This section determines, by PET-OMat-S calculations in UPET, the shear strain between [110] and [001] for which the mean nearest-neighbour distance of Fe2Co3Ni3 (P-4m2) is 2.4669 Å, within 0.0020 Å. No settings other than 0, +1.5, +3 and +4.5 % are accessible to calculation.

Starting at 0 %, the calculation gives 2.4806 Å. At the limit of the range the value obtained was higher than required. The search therefore moves inward to +3 %, for which the calculation gives 2.4531 Å. A linear estimate from the last two runs places the target near +1.5 %. The closest available setting is +1.5 %, which gives 2.4665 Å. This result lies within the tolerance, and the search ended.